Strain along [100] under uniaxial stress as a control on the transverse strain of WMo2Si6 (C222)

We ask at which strain along [100] under uniaxial stress the transverse strain of WMo2Si6 (C222) reaches 0.289 %, within 0.040 %, and answer this with PBEsol calculations in the unnamed code. It should be kept in mind that the calculations were restricted to -2, -1, +1 and +2 %.

At +1 %, the initial run returns −0.188 %. The current value is too low, and the physics offers a clear guide here: a crystal that is stretched in one direction usually shrinks across it. Following this, the search turns to −1 %, where the value is 0.196 %. That moved toward the target without reaching it. Continuing in the same direction to −2 % gives 0.402 %. The search ends without a suitable setting. The target, 0.289 %, falls between the results for −2 % and −1 %, two adjacent settings, and neither lies within the tolerance. The nearer result is that of −1 %, at 0.196 %. Interpolating linearly between them suggests the target would be reached near −1.5 %.